Screening of films that contain indium by surface energy

One candidate at a time, SevenNet-l3i5 calculations in SevenNet are used to find which of 11 films that contain indium reaches a surface energy of 0.5 J/m², to within 0.1 J/m². From earlier calculations, the mean nearest-neighbour distance is available for every candidate. These values are tabulated below.

```json
[
  {"candidate": "InAlSb2(11-20)", "crystal structure": "P3m1", "film": "6.7 Å", "mean nearest-neighbour distance (Å)": 2.71},
  {"candidate": "Sc2Al2InN5(100)", "crystal structure": "C2/m", "film": "4.4 Å", "mean nearest-neighbour distance (Å)": 1.95},
  {"candidate": "ScGaIn2O6(11-20)", "crystal structure": "P-6m2", "film": "5.1 Å", "mean nearest-neighbour distance (Å)": 1.98},
  {"candidate": "InCuO2(10-10)", "crystal structure": "R-3m", "film": "5.8 Å", "mean nearest-neighbour distance (Å)": 1.89},
  {"candidate": "AlGaIn2P4(010)", "crystal structure": "Cm", "film": "4.0 Å", "mean nearest-neighbour distance (Å)": 2.38},
  {"candidate": "InCuSe2(110)", "crystal structure": "I-42d", "film": "4.2 Å", "mean nearest-neighbour distance (Å)": 2.44},
  {"candidate": "AlInO3(010)", "crystal structure": "Cc", "film": "9.2 Å", "mean nearest-neighbour distance (Å)": 1.81},
  {"candidate": "MgAlInO4(11-20)", "crystal structure": "R3m", "film": "4.9 Å", "mean nearest-neighbour distance (Å)": 1.92},
  {"candidate": "GaInN2(010)", "crystal structure": "Cm", "film": "8.5 Å", "mean nearest-neighbour distance (Å)": 1.98},
  {"candidate": "AlGa2InP4(010)", "crystal structure": "Cm", "film": "4.0 Å", "mean nearest-neighbour distance (Å)": 2.35},
  {"candidate": "ScInN2(010)", "crystal structure": "C2/m", "film": "4.9 Å", "mean nearest-neighbour distance (Å)": 2.19}
]
```

Previous results show that, for films that contain indium, the mean nearest-neighbour distances and surface energies mostly move in opposite directions: a larger mean nearest-neighbour distance goes with a lower surface energy. The choice was made accordingly. First run, GaInN2(010): surface energy 1.2 J/m². To bring the value down, AlGa2InP4(010) is calculated (mean nearest-neighbour distance 2.35 Å, larger): 0.5 J/m². This matches the target within the tolerance, and the search ends with this crystal.